At which biaxial strain in the (001) plane does the band gap of InP (zinc blende) reach 1.628 eV, within 0.004 eV? Calculations with mBJ in VASP answer this. Relaxation of the structures had been done with PBEsol ahead of these runs. At settings other than -0.75, 0, +0.75 and +1.5 %, no runs can be done.

Starting at +0.75 % yields 1.531 eV. That is too low, and one run does not show which way to go, so a second run follows at 0 %. It gives 1.619 eV. Still short of the target, so the search continues to -0.75 %: 1.628 eV. The target of 1.628 eV is met within the tolerance, and the search is complete after three runs.